Which of 8 crystals that contain niobium has a formation energy of -0.36 eV/atom, within 0.08 eV/atom? The formation energy is calculated with PBEsol in the unnamed plane-wave code, one candidate at a time.

The table below lists the candidates together with their mean nearest-neighbour distance, as obtained in earlier calculations.

| candidate | structure | mean nearest-neighbour distance (Å) |
|---|---|---|
| TiNb2VO8 | Cmm2 | 1.9703 |
| NbP | rock salt | 2.5106 |
| Nb5MnGe2 | P-4m2 | 2.5674 |
| TaNbP2 | Imm2 | 2.5150 |
| NaLiTaNbO6 | R3 | 1.9691 |
| Sr3Nb2S7 | C2/m | 2.5585 |
| ZrNb2CN2 | P3m1 | 2.2143 |
| Nb2AsC | P6_3/mmc | 2.3232 |

For crystals that contain niobium, a higher formation energy has mostly been found together with a larger mean nearest-neighbour distance in earlier results, and candidates are chosen on this basis.

A first calculation is made for ZrNb2CN2, giving -1.19 eV/atom. Since the result is too low, a larger mean nearest-neighbour distance is required. The candidate NbP (2.5106 Å) gives -0.70 eV/atom. Too low a value calls for a larger mean nearest-neighbour distance, and Nb5MnGe2, with 2.5674 Å, is calculated next, yielding -0.31 eV/atom. This crystal is accordingly taken as the one that was looked for, and no further crystals are examined.